The goal is the thickness of a hydrogen-capped film with (001) faces at which Ge (diamond) has a band gap of 1.262 eV, to within 0.060 eV. Runs use HSE06 in VASP 6.6.1. Before these calculations, all structures had been relaxed with PBE. Settings available for runs: 5.8, 8.6, 11.5 and 14.4 Å. Intermediate values are not covered.

We start at 5.8 Å and obtain 2.527 eV.

8.6 Å is tried next and gives 1.821 eV. It was the only direction left, because the first run used an extreme setting and its value was too high.

The last step went the right way but not far enough, so the next run is at 14.4 Å. It gives 1.271 eV.

With this result inside the tolerance, the search is complete.

The runs discussed on this page are summarised in the table below, in the order they were made.

| thickness (Å) | band gap (eV) |
|---|---|
| 5.8 | 2.527 |
| 8.6 | 1.821 |
| 14.4 | 1.271 |